We are looking for a crystal among 11 crystals that contain silicon whose minimum direct gap is 2.7 eV, to within 0.1 eV. Each candidate is calculated with PBEsol in FLEUR MaX-R8.1, one after the other. We did not relax the structures with the same method. They had been relaxed with PBE before these calculations. For each candidate we already know the mean atomic mass, as shown below.

| candidate | structure | mean atomic mass (u) |
|---|---|---|
| SiSnC2 | P6_3mc | 42.7 |
| HfPtSi | half-Heusler | 133.9 |
| Si5Ge6Sn | P-4m2 | 57.9 |
| TiSiO4 | Pnc2 | 23.3 |
| Si3PbC4 | P3m1 | 42.4 |
| SiPbC2 | P6_3mc | 64.8 |
| SiO2 | P4_2/mnm | 20.0 |
| GeSiC2 | P-4m2 | 31.2 |
| SiPbC2 | R3m | 64.8 |
| SiSnC2 | P-4m2 | 42.7 |
| HfSiSn2O8 | C2/m | 47.7 |

Earlier results for crystals that contain silicon show that those with a higher mean atomic mass mostly have a smaller minimum direct gap. We use this to guide the choice of candidates. The first candidate is Si5Ge6Sn, and its minimum direct gap comes out as 0.3 eV. The target lies higher, so we went to a crystal with a lower mean atomic mass: SiO2, at 20.0 u, which gives 5.0 eV. The last two results define a straight line that reaches the target at a mean atomic mass of about 38.5 u. Among those left, Si3PbC4 is closest (42.4 u), and its result is 1.0 eV. Drawing a straight line through the last two results, we expect the target at a mean atomic mass of roughly 32.9 u. GeSiC2, with 31.2 u, is the nearest remaining candidate and gives 1.8 eV. That is too low, so the next candidate should have a lower mean atomic mass. We chose TiSiO4, whose mean atomic mass is 23.3 u, and it gives 2.6 eV. That matches the target of 2.7 eV within the tolerance, and the search ends after five runs.